The question is at which share of In replaced by Al the lattice parameter a of In4Sb2AsP (Pm) reaches 7.33 Å, within 0.02 Å. I answered it with PBE+D3 calculations in CP2K 2026.2. Runs are restricted to the following settings: 0, 37.5, 62.5, 87.5 and 100 %.

A first calculation at 62.5 % returns 7.06 Å. The value is below the target. With a single point the direction is unknown, so I tried 100 % next, which gives 6.85 Å. From the last two runs, a linear estimate lands at about 14 %. At 0 %, the closest setting available, the result is 7.34 Å. The value is acceptably close to 7.33 Å, so no further runs are needed.

For reference, this is the full list of runs, in the sequence they were carried out:

```
share replaced (%)  a (Å)
62.5                 7.06
100                  6.85
0                    7.34
```